## The pressure at which Co3Rh (P-6m2) reaches the wanted lattice parameter c

We looked for the pressure that brings the lattice parameter c of Co3Rh (P-6m2) to 8.076 Å, with a tolerance of 0.010 Å, using CHGNet 0.3.0 in the chgnet package. The runs were limited to 0, 5, 10 and 20 GPa, so no other settings were available to us.

The first run, at 10 GPa, gives 8.014 Å. So far the value is too low. We know that pressure usually shortens the lattice parameters, so the next step was 0 GPa, which gave 8.181 Å. From a straight line through the last two runs we expect the target at about 6.3 GPa. The nearest setting is 5 GPa, giving 8.082 Å. That is within the tolerance, so the search stops here.